The question addressed here is at which biaxial strain in the (111) plane the Fermi velocity of TaC (rock salt) reaches 10.31 ×10⁵ m/s, within 0.01 ×10⁵ m/s, and it is answered by r2SCAN calculations in the unnamed code. Calculations are available only at -3.6, -2.4, -1.2 and 0 %, so the answer can be given only in terms of these settings.

At −1.2 %, the initial run produces 10.25 ×10⁵ m/s. The result falls short of the target, and because one run gives no indication of direction, a second run at −2.4 % is needed. It returns 10.31 ×10⁵ m/s. With this value inside the tolerance, the search is complete, having taken two runs in total.